Goal for CuPd (CsCl type): find the pressure that gives a volume per atom of 12.090 Å³, to within 0.060 Å³. Runs are done in the unnamed plane-wave code at the r2SCAN level. Runs can be done only at 0, 5, 10 and 20 GPa.

At 0 GPa the result is 13.229 Å³. Pressure lowers the volume per atom. With the value too high, that points to 5 GPa as the next setting. Result: 12.875 Å³. Straight-line estimate: 16.1 GPa. The run at 20 GPa, nearest to it, yields 12.072 Å³. That is within the tolerance of the target, so the search stops here.

The table gives every run from this search, in order of execution.

| pressure (GPa) | volume per atom (Å³) |
|---|---|
| 0 | 13.229 |
| 5 | 12.875 |
| 20 | 12.072 |